Picking a crystal by its band gap from among crystals of space group R3m that contain sulfur

I had 10 crystals of space group R3m that contain sulfur and wanted one with a band gap of 2.9 eV, give or take 0.1 eV. Using PBEsol in GPAW 26.7.0, I calculated the band gap for one candidate after another. The structures themselves come from an earlier relaxation with r2SCAN. The mean atomic mass is already known for all candidates, as listed here:

```
candidate  mean atomic mass (u)
VCu3SeS3                     52
ZnBeS2                       35
ZnGaAsS                      61
AgAuSeS                     104
Zn3CdSe3S                    72
MgZnSeS                      50
ZnGaSbS                      72
ZnHgSeS                      94
VCu3Se3S                     64
AlAgSeS                      61
```

To pick the next candidate, I leaned on a pattern seen in earlier results for crystals of space group R3m that contain sulfur: where the mean atomic mass is higher, the band gap is mostly smaller.

1. I began with AlAgSeS and got 0.0 eV.
2. The result is below the target, so I picked ZnBeS2, whose mean atomic mass is lower at 35 u. It gives 2.9 eV.

That value is what I was looking for, so the search ends with this crystal.